Finding the biaxial strain in the (0001) plane that gives MgHgS2 (R3m) a chosen mean nearest-neighbour distance

This example asks at which biaxial strain in the (0001) plane the mean nearest-neighbour distance of MgHgS2 (R3m) equals 2.4448 Å, to within 0.0010 Å. We answer it by calculations in Quantum ESPRESSO with PBEsol. Calculations are available only at the following settings: -3.6, -2.4, -1.2 and 0 %.

Our starting point is 0 %, which gives 2.4741 Å. The value so far is too high. Since stretching a crystal usually moves its atoms apart, the next setting should lie on the side this indicates, so we try -1.2 %. It gives 2.4662 Å. From a straight line through the two most recent results, the target lies at about -4.5 %. So the next run is at -3.6 %, the nearest available setting. It gives 2.4448 Å. The result lies within the tolerance, so no further runs are needed.